# Selection from single layers that contain selenium on the basis of effective hole mass

This memo sets out a search among 14 single layers that contain selenium for an effective hole mass of 3.07 mₑ within 0.10 mₑ, calculating one candidate at a time with r2SCAN+D3(BJ) in VASP.

The table below lists the band gap of every candidate, as obtained in earlier calculations.

```
candidate   band gap (eV)
GaInTeSe            2.119
AgSbP2Se6           1.630
AlIn2Se3            2.435
WMoSe4              1.597
HfPtSe2S2           0.818
W2SeS3              1.895
W2TeSe2S            1.571
Hf3Se5S             1.060
Pt2Sn2SeS7          1.858
PtSnSe2S2           1.459
Sn4Se5S3            1.176
Hg3AsSe3SI          2.166
HfSn2SeS5           1.093
WMoTeSe3            1.425
```

Earlier results for single layers that contain selenium show that those with a larger band gap mostly have a larger effective hole mass. This guides the choice of candidates.

We began with W2TeSe2S, which gives 0.48 mₑ.

Next comes AlIn2Se3, chosen for its larger band gap of 2.435 eV because the last result was too low, and it yields 3.02 mₑ.

This crystal meets the requirement, and no further candidates need checking.